**Finding the biaxial strain in the (0001) plane that gives WSeS (P6_3mc) the wanted minimum direct gap**

Goal: find the biaxial strain in the (0001) plane at which WSeS (P6_3mc) has a minimum direct gap of 1.389 eV, give or take 0.020 eV. Method: LDA in Quantum ESPRESSO 7.5. All structures come from an earlier relaxation with r2SCAN+D3(BJ). The settings we could run are -1, 0, +1 and +2 %. Nothing in between was computed.

The first calculation, at 0 %, gives 1.626 eV. Above target. To see which way to go, the next run is at +2 %, with 1.393 eV. Good enough. The search ends here, after two runs in total.